Si3Ge (C2): locating the biaxial strain in the (001) plane that yields a chosen volume per atom

For Si3Ge (C2), the biaxial strain in the (001) plane is sought at which the volume per atom equals 21.397 Å³ to within 0.070 Å³. The volume per atom is calculated with PBEsol using VASP. It should be recorded that runs were possible at -4.5, -3, -1.5 and 0 % and at no other settings.

The first run, at -4.5 %, gave 20.522 Å³. The present result is too low, and because stretching a crystal usually gives it more volume, the appropriate side of the range is clear. The next run, at -3 %, returned 20.932 Å³. A straight line through the last two runs reaches the target at about -1.3 %. The nearest available setting, -1.5 %, gave 21.363 Å³. With 21.363 Å³ at -1.5 %, the target of 21.397 Å³ is met. The search is complete after three runs.

The following table lists the runs in the order of their execution.

```
strain (%)  volume per atom (Å³)
-4.5                      20.522
-3                        20.932
-1.5                      21.363
```